## Search over biaxial strain in the (001) plane for a target volume per atom of Si2CO6 (C2)

At which biaxial strain in the (001) plane does the volume per atom of Si2CO6 (C2) reach 10.595 Å³, within 0.010 Å³? PBEsol calculations in VASP answer this. Only 0, +0.5, +1 and +1.5 % are available as settings for the runs.

Starting point: +1 %, giving 10.516 Å³. So far the result is too low, and stretching a crystal usually gives it more volume. The search therefore moves to +1.5 % and obtains 10.590 Å³. That meets the target 10.595 Å³ within the tolerance. Search complete after two runs.